Calculations with PBEsol in GPAW 26.7.0 are used to find the share of Pb replaced by Sn that gives PbS (rock salt) a density of 7.2 g/cm³, with a tolerance of 0.1 g/cm³. Runs are available at 0, 25, 50, 75 and 100 % and at no intermediate or further settings.

A first run at 100 % results in 5.3 g/cm³. With the first run at the edge of the range giving too low a value, the search could only move in one direction. 75 % was therefore used next and gave 6.0 g/cm³. A linear estimate based on the last two runs gives 32 %. This is rounded to the nearest available setting, 25 %, which gives 7.2 g/cm³. The result is within the tolerance, which ends the search. In total, three runs were needed.